The task is to find which of 12 crystals of space group Imm2 has a volume per atom of 24.4 Å³, to within 0.3 Å³. The volume per atom is calculated for one candidate at a time with rev-vdW-DF2 in VASP.

For guidance, the mean atomic mass of each candidate, already known, is tabulated below.

```
candidate   mean atomic mass (u)
TiMo3Se8                      81
Ti3WTe8                      112
TaWMo2S8                      68
Mo2Te3S                      101
SnC                           65
Hf2SeS3                       89
TaMo3Se8                      92
MoTeSe                       101
Mo2Te3Se                     109
Ge3PbSe2S2                    81
GeSn2C2                       67
VW2MoS8                       64
```

In crystals of space group Imm2, earlier calculations show the volume per atom tending to be larger when the mean atomic mass is higher. Candidates are chosen with this in mind.

The first calculation, for MoTeSe, yields 23.0 Å³. The value falls short of the target. We therefore moved to Mo2Te3Se, whose mean atomic mass is higher at 109 u, and obtained 24.2 Å³. The result lies within tolerance of the target of 24.4 Å³, so the search closes with this crystal.